### Matching a wanted transverse speed of sound within crystals that contain tungsten

Target: a transverse speed of sound of 2.46 km/s within 0.09 km/s, among 9 crystals that contain tungsten. Each candidate is calculated in turn with r2SCAN in the unnamed code.

Already known for all candidates is the mean atomic mass:

| candidate | mean atomic mass (u) |
|---|---|
| NiPtW2 (Pmmm) | 155.4 |
| TaW3 (P4_2/mmc) | 183.1 |
| W2SiGe (P-6m2) | 117.1 |
| WMoO6 (P4/mmm) | 47.0 |
| VWB4 (Pmma) | 46.3 |
| W2MoC3 (P-6m2) | 83.3 |
| RuWSi (half-Heusler) | 104.3 |
| NbWSi4 (C2/m) | 64.8 |
| TiAl10W (P312) | 41.8 |

For crystals that contain tungsten, earlier results link a higher mean atomic mass mostly to a lower transverse speed of sound. The search uses this to choose candidates. The first candidate is NbWSi4, with a transverse speed of sound of 4.73 km/s. This is too high, so a crystal with a higher mean atomic mass comes next: TaW3, with 183.1 u. It gives 2.45 km/s. This crystal meets the target 2.46 km/s within the tolerance and ends the search after two runs.